For Cu2HgGeS4 (I-42m), the biaxial strain in the (100) plane is sought at which the volume per atom comes to 20.18 Å³, within 0.03 Å³. Each run is a calculation with r2SCAN in the unnamed plane-wave code. The set of settings at which calculations were possible is limited to -2, -1, 0, +1 and +2 %.

A first run is made at 0 %, giving 19.89 Å³. At this stage the result is too low. It is known that stretching a crystal usually gives it more volume, and the search therefore moves to +1 %. This setting gives 20.03 Å³. A straight line through the last two results reaches the target at about +2.1 %. The nearest available setting is +2 %, which gives 20.17 Å³. The target is thus reached within the tolerance, and the search ends here.